# Finding the pressure that gives AlBiAsP (Pmm2) a chosen mean nearest-neighbour distance

We seek the pressure at which AlBiAsP (Pmm2) has a mean nearest-neighbour distance of 2.4720 Å, to within 0.0010 Å, and determine it with PBEsol calculations in GPAW 26.7.0. Only a discrete set of settings can be examined here, namely 0, 0.5, 1 and 2 GPa.

We begin at 0 GPa and obtain 2.4996 Å.

It helps here to recall that pressure usually brings the atoms closer together. The value obtained so far is too high, so the next run uses 0.5 GPa, on the side this indicates, and yields 2.4921 Å.

By a linear estimate from the two latest runs the target lies at about 1.84 GPa, so the next run is made at 2 GPa, the nearest setting available. It gives 2.4714 Å.

The target of 2.4720 Å is thus met within the tolerance, and the search ends.